Which of 8 films with (010) faces has an ionisation energy of 5.004 eV, within 0.070 eV? We calculate the ionisation energy for one candidate at a time with LDA in CP2K. The structures used here come from an earlier relaxation with PBEsol. For each candidate, the band gap is known from earlier calculations. The table shows these values.

```
candidate        crystal structure    film  band gap (eV)
V2O5(010)                     Pmmn   5.8 Å          1.401
La2MgTiO6(010)              P2_1/c  11.1 Å          2.921
Sc2InN3(010)                  Immm   9.1 Å          1.102
Sc3AlN4(010)                  C2/m   6.2 Å          0.918
Al2In2AsN3(010)                 Cm   8.8 Å          0.552
ScInN2(010)                   C2/m   6.5 Å          0.311
CaAgSb(010)                   Pnma   6.8 Å          0.330
GeSe2(010)                    Fdd2  21.6 Å          1.302
```

In earlier results for films with (010) faces, the band gap and the ionisation energy mostly rise together. A larger band gap points to a higher ionisation energy. This guides the search.

First candidate: GeSe2(010). Result: 5.820 eV. This is too high. So a crystal with a smaller band gap is next: Al2In2AsN3(010), with 0.552 eV. It gives 5.185 eV. By a straight line through the last two points, the target lies at a band gap near 0.338 eV. We pick CaAgSb(010), with 0.330 eV. It gives 4.458 eV. No crystal was found. The band gap of the wanted crystal is expected to lie between 0.330 eV and 0.552 eV, given the results and the rule that guided the search. None of the remaining candidates falls there. The nearest value came from Al2In2AsN3(010): 5.185 eV. The search used three runs in total.